**Which of the crystals that contain gallium meets the effective electron mass requirement**

Out of 9 crystals that contain gallium, one with an effective electron mass of 0.33 mₑ is wanted, within 0.02 mₑ. The effective electron mass of each candidate is calculated separately, with r2SCAN+D3(BJ) in GPAW. For each candidate, the band gap has been calculated before. These values are collected in the table below.

```
candidate,structure,band gap (eV)
Ga8Se7S,Pm,1.476
Ga4SeS3,P3m1,1.786
GaIn3Te2SeS,Cm,0.791
Ga6Te2Se3S,Cm,1.229
Ga8TeSe6S,Cm,1.282
Al7GaTe3Se3S2,Pm,1.367
Ga2SeS,C2/m,1.668
Ga4As3P,Cm,1.238
Ga2In2Te2SeS,Cm,0.714
```

The selection is guided by a trend seen in earlier results for crystals that contain gallium: a larger band gap mostly comes with a larger effective electron mass.

Starting with Ga2In2Te2SeS, the calculated effective electron mass is 0.14 mₑ.

That is too low. A candidate with a larger band gap is needed, so Ga4As3P (1.238 eV) comes next and gives 0.15 mₑ.

This is too low, so the next candidate has a larger band gap: Ga2SeS, whose band gap is 1.668 eV. It gives 0.18 mₑ.

Since the value is too low, the next choice is Ga4SeS3, with a larger band gap of 1.786 eV. The result is 0.54 mₑ.

Summary of the search: no match was found. The band gap of the wanted crystal is expected to lie between 1.668 eV and 1.786 eV, based on the values obtained so far and the selection rule. The untried candidates all fall outside this range. The closest computed value is 0.18 mₑ, for Ga2SeS.